We want the strain along [010] under uniaxial stress that brings the volume per atom of Ti2Nb2CN3 (Pmmm) to 10.11 Å³, to within 0.01 Å³. Calculations with PBEsol in VASP 6.6.1 are used to find it. Only the settings -1, -0.5, 0, +0.5 and +1 % can be used for runs.

A first run at -1 % yields 10.04 Å³. The current value is too low. Since stretching a crystal usually gives it more volume, the next setting has to lie on the side that corrects this, which is 0 %. It gives 10.11 Å³. The result is within the tolerance, which ends the search.